Objective: identify which of 12 crystals that contain copper has a Young's modulus of 49.1 GPa, within 4.0 GPa. The Young's modulus is calculated with PET-OMAD-S in UPET, one candidate at a time. Volume per atom for each candidate, from earlier calculations:

\begin{tabular}{lr}
\hline
candidate & volume per atom (Å³) \\
\hline
SrZn2Cu3 (P6/mmm) & 16.27 \\
Co4CuPt3O8 (R-3m) & 9.93 \\
CuIr (P-1) & 13.52 \\
CuRh2N2Cl2 (R3m) & 13.74 \\
AlCuAg (Imma) & 14.33 \\
In2Cu3Au3 (Amm2) & 16.08 \\
LiCuCl2 (Pmn2\_1) & 19.18 \\
CaLaCu4Ge4 (C2/m) & 17.25 \\
AlGaCu2Te4 (I-4) & 26.96 \\
ScCu2Si2 (I4/mmm) & 14.27 \\
MgCu3 (R-3m) & 13.17 \\
Cu3PS4 (P2\_1) & 17.32 \\
\hline
\end{tabular}

Among crystals that contain copper, volume per atom and Young's modulus mostly move in opposite directions in earlier results: a larger volume per atom goes with a lower Young's modulus. The search uses this.

Candidate 1: CuIr. Result: 143.4 GPa. The last value is too high. Moving to a larger volume per atom, the next candidate is LiCuCl2, with 19.18 Å³. It gives 21.6 GPa. Joining the last two results by a straight line gives a volume per atom of roughly 17.90 Å³ for the target. The closest candidate left is Cu3PS4, with 17.32 Å³. It gives 60.8 GPa. After three runs, the search ends with no crystal found. On the evidence and the guiding rule, the required volume per atom lies between 17.32 Å³ and 19.18 Å³, and no remaining candidate has a volume per atom in that range. The nearest value obtained was that of Cu3PS4, 60.8 GPa.